Among 10 point defects in crystals that contain selenium, which one has a change in volume per atom of 0.418 %, within 0.080 %? Calculations with PBE+D3(BJ) in VASP check one candidate at a time.

We already have the distance to the site's neighbours of each candidate from earlier calculations. They are listed below.

| candidate | crystal structure | defect | mean distance to neighbours (Å) |
|---|---|---|---|
| WMo3Se4S4 | P3m1 | 8.33% P | 2.4138 |
| InSe | P-6m2 | I-doped, cell of 32 atoms | 3.0252 |
| GaInTeSe | P-6m2 | S-doped, cell of 32 atoms | 2.5365 |
| TaMoSe3S | P3m1 | As-doped, cell of 24 atoms | 2.5681 |
| GeSn4Se5S5 | P3m1 | 8.33% Bi | 2.8352 |
| Pt2SnSe6 | P-3m1 | Sb-doped, cell of 36 atoms | 2.6423 |
| TaWTe2Se2 | P3m1 | Bi-doped, cell of 24 atoms | 3.0219 |
| HfSn3Se8 | P2/m | S-doped, cell of 24 atoms | 2.6102 |
| Ta2W2Te3Se5 | P3m1 | As-doped, cell of 36 atoms | 2.5884 |
| ReMo3Se8 | Pmm2 | Ti-doped, cell of 24 atoms | 2.5209 |

Earlier results for point defects in crystals that contain selenium help here. In these, the change in volume per atom is mostly larger when the distance to the site's neighbours is larger.

Ti-doped ReMo3Se8 is calculated first. Its change in volume per atom is −1.247 %.

The result is below the target. We pick a crystal with a larger distance to the site's neighbours. This is GeSn4Se5S5 with 8.33% Bi, at 2.8352 Å. It gives 0.702 %.

The value is too high. A smaller distance to the site's neighbours should help, so we try Sb-doped Pt2SnSe6 (2.6423 Å). It gives 0.420 %.

This crystal matches the target. The search ends.